**Finding the shear strain between [110] and [001] that gives KLaSn2O6 (P4/mmm) the wanted band gap**

This search looks for the shear strain between [110] and [001] that gives KLaSn2O6 (P4/mmm) a band gap of 1.632 eV, within 0.004 eV. All runs use optB86b-vdW in VASP 6.6.1. All geometries were relaxed with PBEsol beforehand. Only a fixed set of settings is available for runs, namely 0, +2.25, +4.5 and +6.75 %.

We start at 0 % and get 1.643 eV.

With the first run at one end of the range and its value too high, the remaining choices all lie on one side. Running +2.25 % gives 1.633 eV.

The target of 1.632 eV is met within the tolerance, and the search ends here.